The aim of this search is to find the strain along [0001] under uniaxial stress at which the volume per atom of ScAlN2 (R3m) reaches 12.611 Å³, within 0.010 Å³. The question is answered with PET-MAD-S 1.6 calculations in UPET. Only the settings 0, +1, +2 and +3 % are available for the runs.

The search begins at 0 %, where the result is 12.406 Å³. Stretching a crystal usually gives it more volume, as is known from physics. With the current value too low, this fixes the side on which the next setting lies, and +1 % was therefore run. Its result was 12.470 Å³.

The last two runs define a straight line that crosses the target at about +3.2 %. Of the available settings, +3 % is closest, and it yields 12.611 Å³. The value now agrees with the target of 12.611 Å³ within the tolerance, and the search is complete after three runs.

The table below lists all of the runs described above, in the order in which they were carried out.

```
strain (%)  volume per atom (Å³)
0                         12.406
1                         12.470
3                         12.611
```